## Biaxial strain in the (001) plane as a control on the volume per atom of TiNbO4 (I-4m2)

Using PBEsol in VASP, we searched for the biaxial strain in the (001) plane giving a volume per atom of 12.16 Å³ for TiNbO4 (I-4m2), to within 0.01 Å³. Only the settings -1.2, 0, +1.2 and +2.4 % were accessible to the calculations.

We started at 0 %, which gave 12.13 Å³.

+2.4 % came next and gave 12.20 Å³. It was chosen because the value had been too low and stretching a crystal usually gives it more volume.

Following a straight line through the previous two runs to about +1.0 %, we ran at the nearest setting, +1.2 %, and obtained 12.16 Å³.

The value was within the tolerance, which ended the search.

For reference, the table gives every run in the order it was made.

```
strain (%)  volume per atom (Å³)
0                          12.13
2.4                        12.20
1.2                        12.16
```